We want a mean nearest-neighbour distance of 2.550 Å for GaInSe2 (single layer), within 0.001 Å. The setting to change is the biaxial strain in its plane. All runs are PET-MAD-S 1.6+D3(BJ) calculations in UPET. The available settings are -0.75, 0, +0.75 and +1.5 %. Runs at any other setting are not possible.

We start at 0 %. The result is 2.559 Å.

So far the result is too high. Because stretching a crystal usually moves its atoms apart, the next setting is −0.75 %. It gives 2.551 Å.

The value matches 2.550 Å within the tolerance, and no further run is needed.